In this example we search 11 crystals that contain oxygen for one with a density of states near the Fermi level of 0.28 states/eV per atom, within 0.02 states/eV per atom. Each candidate's density of states near the Fermi level is calculated in turn with PBE in Quantum ESPRESSO 7.5. Note for beginners: the structures were not relaxed with the same method. That step was done beforehand with r2SCAN.

The table below lists the mean atomic mass of each candidate, which is already known.

```
candidate                 mean atomic mass (u)
NbRuO4 (Cmmm)                               43
BaSrTiNbO6 (F-43m)                          46
Sr2PbO3 (Immm)                              72
BaSrHfNbO6 (F-43m)                          59
KScNb2O6 (Amm2)                             37
YTiO3 (cubic perovskite)                    37
NaMoSO (R3m)                                42
SrCu2O3 (Cmmm)                              44
Al2SnPbO6 (R32)                             48
ZnCdCu2O4 (Pm)                              46
IrMoO5 (Amm2)                               53
```

Among crystals that contain oxygen, a higher mean atomic mass has mostly gone with a lower density of states near the Fermi level in earlier results, and this helps us decide what to try next.

The first candidate is NbRuO4. Its density of states near the Fermi level comes out as 0.68 states/eV per atom.

Since the value is too high, we look for a higher mean atomic mass. BaSrHfNbO6 has 59 u, and its result is 0.22 states/eV per atom.

A straight line through the last two results puts the target at a mean atomic mass of about 57 u. Of the crystals left, IrMoO5 comes nearest, with 53 u, and it gives 0.27 states/eV per atom.

This is close enough, so this crystal is our answer after three runs.